The effective electron mass of crystals that contain nitrogen: finding a match to a target

Among 12 crystals that contain nitrogen, one with an effective electron mass of 0.19 mₑ, within 0.01 mₑ, is sought. Candidates are calculated one at a time with optB88-vdW in SIESTA. The minimum direct gap of the candidates, taken from earlier calculations, is listed below.

\begin{tabular}{lr}
\hline
candidate & minimum direct gap (eV) \\
\hline
Al2GaInN4 (Pm) & 1.7 \\
Mg2SiGeN4 (I-4) & 3.4 \\
Al4PN3 (Cm) & 0.5 \\
YScIn2N4 (Pmm2) & 1.2 \\
YScIn2N4 (Cm) & 1.0 \\
Zn2InPN4 (I-4) & 1.9 \\
TaSbN2O (Fmmm) & 0.3 \\
ScGa2N3 (I-4m2) & 2.3 \\
AlIn3N4 (Cm) & 0.3 \\
Sr2SiGeN4 (I-4) & 3.4 \\
GaBN2 (R3m) & 3.3 \\
ZnSiN2 (Pna2\_1) & 3.8 \\
\hline
\end{tabular}

Earlier results for crystals that contain nitrogen show that those with a larger minimum direct gap mostly have a larger effective electron mass. This guides the choice. Calculated first, Sr2SiGeN4 gives 0.34 mₑ. This is above the target. A candidate with a smaller minimum direct gap should help, and Al2GaInN4 has one, at 1.7 eV. Its result is 0.21 mₑ. Through the last two results, a straight line meets the target near a minimum direct gap of 1.4 eV. YScIn2N4 (Pmm2), with 1.2 eV, is closest of those left and gives 0.19 mₑ. Being close enough to 0.19 mₑ, this crystal ends the search.